Among 13 crystals that contain zinc, we search for one whose band gap equals 2.011 eV to within 0.080 eV. Each candidate is calculated in turn with PBE+D3(BJ) in VASP. Structural relaxation had been carried out beforehand with PBEsol, and these structures were used without change.

We start from the mean atomic mass of the candidates, which is known and listed here.

| candidate | structure | mean atomic mass (u) |
|---|---|---|
| Mg2Zn3O5 | R3m | 32.5 |
| Zn2Hg2TeSe3 | Pm | 112.1 |
| Mg2Zn3Te5 | R3m | 88.3 |
| ZnCd2CuO4 | P3m1 | 52.2 |
| MgZnO2 | P3m1 | 30.4 |
| ZnCdTe2 | I-42d | 108.2 |
| ZnHgTeS | P3m1 | 106.4 |
| Mg2Zn3S5 | R3m | 40.5 |
| Mg2Zn3Se5 | R3m | 64.0 |
| MgZn2CdO4 | R3m | 41.4 |
| Zn3BeSeS3 | R3m | 47.5 |
| MgZn3TeS3 | P3m1 | 55.5 |
| ZnTe | zinc blende | 96.5 |

Earlier results for crystals that contain zinc show that those with a higher mean atomic mass mostly have a smaller band gap. This trend guides the choice among the candidates.

1. The search starts with Mg2Zn3Se5, whose band gap is found to be 1.619 eV.
2. Being below the target, this result leads us to Zn3BeSeS3, which has a lower mean atomic mass of 47.5 u. The calculation returns 1.963 eV.

Since this result falls within the tolerance, this is the crystal that was sought, found after two runs.